At what share of O replaced by N does the distance to the site's neighbours of Cs2BiSbO4 (C2) reach 2.0214 Å, within 0.0010 Å? Calculations with PBE in Quantum ESPRESSO answer the question. The calculations could be run only at 0, 6.25, 12.5 and 25 %.

We start at 6.25 %. The result is 2.0140 Å. The value is too low. One run cannot tell us the direction, so we try 12.5 % next. The result is 2.0151 Å. The last step went the right way, but not far enough. The next run goes further, to 25 %, and gives 2.0219 Å. That counts as a match for 2.0214 Å. The search stops after three runs.